### Search over thickness of a hydrogen-capped film with (10-10) faces for a wanted electron affinity in SiC (wurtzite)

For SiC (wurtzite), find the thickness of a hydrogen-capped film with (10-10) faces that gives an electron affinity of 2.319 eV, within 0.020 eV. Method PBE, program CP2K. The input structures are PBEsol relaxed structures. Choice of setting is restricted to 8, 10.7, 13.3 and 16 Å.

First run at 13.3 Å: 2.244 eV.

Below target, direction unknown. Second run at 10.7 Å: 2.122 eV.

The step went the wrong way, so next is 16 Å on the other side: 2.325 eV.

The target of 2.319 eV is met within tolerance, so the search stops here.